InAg2Sn (P3m1): density against biaxial strain in the (0001) plane

Search for the biaxial strain in the (0001) plane that brings the density of InAg2Sn (P3m1) to 8.453 g/cm³, within 0.010 g/cm³, using PET-MAD-S 1.6 calculations in UPET. We are restricted to -1.6, -0.8, 0, +0.8 and +1.6 %. Any other setting cannot be run.

Run 1, at 0 %, gives 8.582 g/cm³. The result is too high, and stretching a crystal usually lowers its density. Moved to +1.6 % accordingly, which gives 8.450 g/cm³. Inside the tolerance, so search finished. Total: two runs. The runs, interpolated, would give exactly 8.453 g/cm³ at about +1.564 %.